The target is a band gap of 2.723 eV for LiGaO2 (P4/mmm), within 0.006 eV. The setting to vary is strain along [100] under uniaxial stress. Each run uses HSE06@PBE in GPAW 26.7.0. These calculations used fixed structures. They had been relaxed earlier with PBEsol. The settings at which a calculation may be performed are restricted to -3.6, -2.4, -1.2 and 0 %.

At 0 %, the first run yields 2.779 eV. The first value was too high. It came from a setting at the end of the range. Every other setting lies on the same side. We try -1.2 % and get 2.768 eV.

The last step went the right way but not far enough. So the next run is further on, at -2.4 %. It gives 2.720 eV. This is within the tolerance. The search ends here. Exactly 2.723 eV lies at about -2.33 %. This follows from interpolating between the runs.